Using UPET with PET-OMat-S, candidates from 9 crystals that contain titanium are calculated one by one until one has a density of 7.1 g/cm³ within 0.2 g/cm³. Already known for every candidate is its mean atomic mass, given here.

```
candidate   structure  mean atomic mass (u)
TiAl          WC type                 37.42
TiAl2Co2W        Imm2                 67.26
TiNbAl2Co4       R-3m                 53.81
TiW4             C2/m                156.65
TiNbMoC2          R3m                 52.15
MgTi2NiO6          R3                 27.47
TiTaPb2O6      P4/mmm                 73.92
Ti3Al2Cu         P2/m                 43.52
TiAlC2         P4/mmm                 24.72
```

Among crystals that contain titanium, earlier results show that a higher mean atomic mass mostly goes with a higher density, and the choice follows this. Starting with TiTaPb2O6 gives 9.3 g/cm³. Since the result exceeds the target, TiNbMoC2 follows, with a lower mean atomic mass of 52.15 u, and yields 7.1 g/cm³. This is the crystal that was looked for. It meets 7.1 g/cm³, and the search needed two runs.